Identification of a crystal with a specified bulk modulus among elemental crystals

From a set of 11 elemental crystals, a crystal with a bulk modulus of 78 GPa, allowing a deviation of 6 GPa, is to be found. Each candidate is calculated individually in the unnamed plane-wave code at the PBEsol level. The volume per atom of each candidate, known from earlier calculations, is listed below.

```
candidate      volume per atom (Å³)
Re (P6_3/mmc)                  14.6
Ge (P6_3/mmc)                  22.8
Si (R-3)                       17.7
Ag (P6_3/mmc)                  16.7
Ca (bcc)                       40.5
Zr (P6/mmm)                    22.2
Li (R-3m)                      20.2
Cu (P6_3/mmc)                  11.3
Bi (C2/m)                      32.4
Sc (P6_222)                    23.7
Ge (Fmmm)                      18.5
```

Earlier results for elemental crystals show that those with a larger volume per atom mostly have a lower bulk modulus. This is used to guide the choice of candidates. The calculation of Si is carried out first and gives 85 GPa. The last result exceeds the target. A candidate with a larger volume per atom is therefore calculated: Ge (Fmmm) (18.5 Å³), which yields 77 GPa. The search ends here, since this crystal reaches the target of 78 GPa within the tolerance after two runs.